## Search over share of F replaced by Cl for a prescribed density of Cs2PtF6 (Fm-3m)

At which share of F replaced by Cl does Cs2PtF6 (Fm-3m) attain a density of 4.212 g/cm³, within a tolerance of 0.010 g/cm³? Calculations with PBEsol in the unnamed code are used to answer this. Calculations are available only at the following settings: 0, 16.7, 50, 83.3 and 100 %.

Starting at 0 %, the value obtained is 5.236 g/cm³. At the extreme setting used first, the computed value is too high. The remaining settings lie on a single side, and 50 % is taken next. It gives 4.495 g/cm³. The straight line through the two latest results crosses the target at about 69 %. Accordingly, the next run is made at 83.3 %, the closest available setting. It gives 4.245 g/cm³. Since the previous step moved toward the target without reaching it, the setting is advanced to 100 %, where the result is 4.208 g/cm³. The result matches the target within the tolerance, and the workflow stops after four runs.